This search covers 13 crystals of four elements. The target is a volume per atom of 31.6 Å³, with a tolerance of 0.7 Å³, and I calculate the candidates singly with optPBE-vdW in VASP. The candidates are listed below with their known values of mean atomic mass.

```
candidate	structure	mean atomic mass (u)
ZnAlPSe	R3m	50.6
TiMo2Se4S2	P-3m1	68.9
Ga3SbAsP	Cm	72.8
Mg2GeSnO6	R3	33.6
Zn2AlAuTe4	I-42m	108.1
Zn2SiSnBi4	I-4	139.2
ZnAu2GeTe4	I-4	130.3
CaCoNiGe2	I-4m2	60.6
Al3SbAsP	Cm	51.4
ScInGe2Te5	P3m1	104.8
ZnAg2GeTe4	I-4	108.0
Zr2TiSe4S2	P-3m1	67.8
Ti2VSi4Ge2	C222	44.9
```

To choose the next candidate, I relied on earlier results for crystals of four elements: in these, a higher mean atomic mass mostly comes with a larger volume per atom.

The first candidate is Zn2SiSnBi4, with a volume per atom of 34.3 Å³. Since the result is too high, I moved to ZnAu2GeTe4, whose mean atomic mass is lower at 130.3 u. The result is 31.4 Å³. I therefore ended the search here, since this is the crystal I set out to find.